# Finding a target phonon-limited resistivity at 300 K in elemental crystals

The task is to find, among 10 elemental crystals, a crystal with a phonon-limited resistivity at 300 K of 3.20 μΩ cm, give or take 0.70 μΩ cm. We compute the candidates one by one with PBEsol in ABINIT.

We already have the Fermi velocity of every candidate from earlier calculations. The table shows them.

```
candidate  structure  mean Fermi velocity (×10⁵ m/s)
Rb               fcc                            7.18
W                bcc                            8.25
Ta               bcc                            6.10
K                bcc                            8.37
Rh               hcp                            4.15
K                fcc                            8.04
Ag          P6_3/mmc                           13.68
Zr               fcc                            5.07
Sr               bcc                            2.88
Rb               bcc                            7.29
```

For elemental crystals, those with a higher Fermi velocity mostly have a lower phonon-limited resistivity at 300 K. We use this to choose the next candidate.

1. For Rb (bcc), the first candidate, the phonon-limited resistivity at 300 K is 13.77 μΩ cm.
2. Too high. Next is Ag, whose Fermi velocity is higher, at 13.68 ×10⁵ m/s. The result is 1.82 μΩ cm.
3. That falls short. A lower Fermi velocity should help, so we take K (bcc) with 8.37 ×10⁵ m/s. It yields 5.96 μΩ cm.

The search ends without a match. The results so far and the search rule point to a Fermi velocity between 8.37 ×10⁵ m/s and 13.68 ×10⁵ m/s. No untried candidate lies in that range. The closest result was for Ag, at 1.82 μΩ cm.